Calculations with MEAM in LAMMPS are carried out at several values of the strain along [1-100] under uniaxial stress until the volume per atom of MnFe2Ni9 (P-3m1) lies within 0.01 Å³ of 11.30 Å³. Results can be obtained at -0.75, 0, +0.75 and +1.5 % and at no other setting.

The search begins at +1.5 %, which gives 11.33 Å³. It is known that stretching a crystal usually gives it more volume. With the current value too high, the appropriate next setting is therefore +0.75 %, giving 11.30 Å³. The result meets the target within the tolerance, and the search stops here, after two runs.